The aim was to find the biaxial strain in the (100) plane at which the volume per atom of W2Mo2Se5S3 (Cm) reached 20.1 Å³, within 0.1 Å³. This was answered with r2SCAN+D3(BJ) calculations in VASP 6.6.1. No runs were possible between or beyond the listed settings, which were -1, 0, +1 and +2 %.

The run at 0 % came first and gave 19.5 Å³.

With the value so far too low, the search moved to the side indicated by the physics, because stretching a crystal usually gives it more volume. The run at +2 % gave 20.1 Å³. The result fell within the tolerance, and no further runs were needed.